**How I found the pressure for a chosen density in WMoO6 (P4/mmm)**

I searched for the pressure at which the density of WMoO6 (P4/mmm) comes to 5.769 g/cm³, with a tolerance of 0.010 g/cm³, running PET-OMAD-S in UPET 0.3.1. Keep in mind that I can only compute at 0, 3, 6 and 12 GPa.

First I tried 0 GPa. That gives 5.690 g/cm³. So far the value is too low. We know that pressure raises the density, so the next setting I tried was 3 GPa. It gave 5.764 g/cm³. Since this is within the tolerance, I ended the search here.